Target transverse strain of Hf3Nb2N5 (R-3m): scan over strain along [1-100] under uniaxial stress

We searched for the strain along [1-100] under uniaxial stress that brought the transverse strain of Hf3Nb2N5 (R-3m) to −0.33 %, within 0.03 %, using PET-OMat-S calculations in UPET. Runs could be carried out only at -1, -0.5, +0.5 and +1 %.

A first run was made at +0.5 %. It gave −0.17 %. The value at that point was too high. Since a crystal that is stretched in one direction usually shrinks across it, the next run used +1 %, which gave −0.34 %. This met the requirement, and no further runs were made. An interpolation between the runs gave about +0.971 % as the setting for exactly −0.33 %.